A search was made for the thickness of a film with (001) faces at which the mean nearest-neighbour distance of WSi2 (I4/mmm) equals 2.5736 Å to within 0.0040 Å, using MACE-MPA-0 as implemented in MACE 0.3.16. Calculations are available only at 3.9, 7.9, 11.8 and 15.7 Å, so the search is confined to these settings.

The first calculation, at 3.9 Å, gives 2.5014 Å.
With the first run placed at one end of the range of settings and its result too low, the remaining candidates all lay on one side, and the following run, at 11.8 Å, gave 2.5637 Å.
Continuing in the same direction, the calculation at 15.7 Å gives 2.5744 Å.
That result falls within the tolerance, which brought the search to an end.